The goal is a density of 6.441 g/cm³ for TiNbC (P3m1), within 0.007 g/cm³, by adjusting the biaxial strain in the (0001) plane. The runs below were done with PET-OMAD-S in UPET 0.3.1. Runs can be set up at -1.5, -1, -0.5 and 0 %, but not at any setting other than these.

The first calculation is at -1.5 % and yields 6.492 g/cm³. So far the result is too high, and because stretching a crystal usually lowers its density, the search moves to -1 %. That run gives 6.444 g/cm³. That falls within the tolerance around the target, which ends the search.